**Biaxial strain in the (0001) plane and the volume per atom of Sb2Te3 (R-3m)**

Calculations with r2SCAN+D4 in VASP 6.6.1 were used to find at which biaxial strain in the (0001) plane the volume per atom of Sb2Te3 (R-3m) came to 33.425 Å³, within 0.050 Å³. No runs were possible at settings other than -1, 0, +1 and +2 %.

The first run, at +2 %, gave 33.545 Å³. At this point the result was too high. It is known that stretching a crystal usually gives it more volume, so the search moved to +1 %. This gave 33.292 Å³. Between the adjacent settings +1 % and +2 %, the result passed through 33.425 Å³ without either value landing within the tolerance. The recorded best was +2 %, with 33.545 Å³. On a straight line between the two results, the target would be reached at about +1.5 %.